We look among 12 crystals of space group P-43m for one with a transverse speed of sound of 2.11 km/s, within 0.08 km/s. The transverse speed of sound is calculated for one candidate at a time, with SevenNet-l3i5 in SevenNet 0.13.0. For each candidate, the mean nearest-neighbour distance is known from earlier calculations. The values are as follows.

<table>
<tr><th>candidate</th><th>mean nearest-neighbour distance (Å)</th></tr>
<tr><td>Cd4Te3Se</td><td>2.7778</td></tr>
<tr><td>Be3CdTe4</td><td>2.5442</td></tr>
<tr><td>GaIn3N4</td><td>2.0675</td></tr>
<tr><td>Pt4Si3Ge5</td><td>2.5474</td></tr>
<tr><td>Al5Ga3Au4</td><td>2.6407</td></tr>
<tr><td>Na3CaYSe4</td><td>2.8233</td></tr>
<tr><td>TiAl3N4</td><td>1.9278</td></tr>
<tr><td>Ga3InSb4</td><td>2.7131</td></tr>
<tr><td>Mn8Ru4SiGe3</td><td>2.5259</td></tr>
<tr><td>V4Co4Si3Ge</td><td>2.3604</td></tr>
<tr><td>Rb4MoS4</td><td>2.7970</td></tr>
<tr><td>Y3GaN4</td><td>2.1385</td></tr>
</table>

This trend holds for crystals of space group P-43m in earlier results: a larger mean nearest-neighbour distance mostly means a lower transverse speed of sound. It guides the next choice.

First, Al5Ga3Au4: the transverse speed of sound is 1.22 km/s.

Since the value is too low, we try Mn8Ru4SiGe3. Its mean nearest-neighbour distance of 2.5259 Å is smaller. The result is 2.05 km/s.

This crystal is the one sought, and the search stops.